## Crystals that contain barium: selecting by bulk modulus

We search 10 crystals that contain barium for a bulk modulus of 154.5 GPa, within 4.0 GPa. The calculations use SevenNet-0 in SevenNet 0.13.0. One candidate is done at a time.

Each candidate has a known formation energy from earlier work. The values are these:

<table>
<tr><th>candidate</th><th>structure</th><th>formation energy (eV/atom)</th></tr>
<tr><td>BaSrNb2O6</td><td>Fm-3m</td><td>−2.7961</td></tr>
<tr><td>Ba4Hf2TiNbO12</td><td>I4/mmm</td><td>−3.1919</td></tr>
<tr><td>Ba2NbBiO6</td><td>P4/mmm</td><td>−2.3556</td></tr>
<tr><td>Ba2NbInO6</td><td>Amm2</td><td>−2.5530</td></tr>
<tr><td>Ba3HfO5</td><td>I4/mcm</td><td>−2.9194</td></tr>
<tr><td>BaSO4</td><td>Cmcm</td><td>−2.2735</td></tr>
<tr><td>Ba2Hf2SO5</td><td>I4/mmm</td><td>−3.0596</td></tr>
<tr><td>Ba2ZrRuO6</td><td>P4/mmm</td><td>−2.5117</td></tr>
<tr><td>Ba2TaAlO6</td><td>P4/mmm</td><td>−2.9863</td></tr>
<tr><td>Ba4CdO5</td><td>I4/mmm</td><td>−2.2208</td></tr>
</table>

Earlier results for crystals that contain barium show a trend. Those with a higher formation energy mostly have a lower bulk modulus. This guides the choice.

The search begins with Ba2TaAlO6, whose bulk modulus is 149.0 GPa.

The result is below the target. So the next pick is Ba2Hf2SO5, with a lower formation energy of −3.0596 eV/atom. It gives 142.7 GPa.

With Ba2Hf2SO5 the result got worse, not better. So the formation energy is not the whole story. The search continues. Since the result is too low, the next candidate has a lower formation energy. This is Ba4Hf2TiNbO12, with −3.1919 eV/atom. Its result: 153.3 GPa.

The result is within the tolerance. The search ends with this crystal.